For MnTe (NiAs type), the lattice parameter a should be 3.8375 Å, within 0.0090 Å. Which pressure gives this? PBEsol calculations in GPAW 26.7.0 are used to find out. We can run the calculation at 0, 2, 4 and 6 GPa only.

At 6 GPa, the first run gives 3.7862 Å. At this point the value is too low. The next setting follows from a known fact: pressure usually shortens the lattice parameters. So we take 2 GPa. This gives 3.9026 Å. From the last two runs, a straight line puts the target at about 4.2 GPa. The nearest setting is 4 GPa. There we get 3.8375 Å. This is within the tolerance. The search ends.